The band gap of CsPbBr3 (cubic perovskite) depends on the pressure. The setting at which it reaches 0.898 eV, within 0.050 eV, is located here by calculations with PBE in FLEUR. These calculations start from structures that had been relaxed with PBEsol. It should be understood that results can be obtained solely at 0, 1.5, 3 and 4.5 GPa.

A first calculation at 4.5 GPa yields 0.774 eV. A value that is too low at the extreme setting used first confines the search to one side. Accordingly, the next run is made at 3 GPa and gives 1.001 eV. Between the adjacent settings 3 GPa and 4.5 GPa the result passes the target of 0.898 eV, yet neither falls within the tolerance. Interpolating linearly gives about 3.7 GPa as the point where the target would be reached. Of the two, 3 GPa comes closest, at 1.001 eV.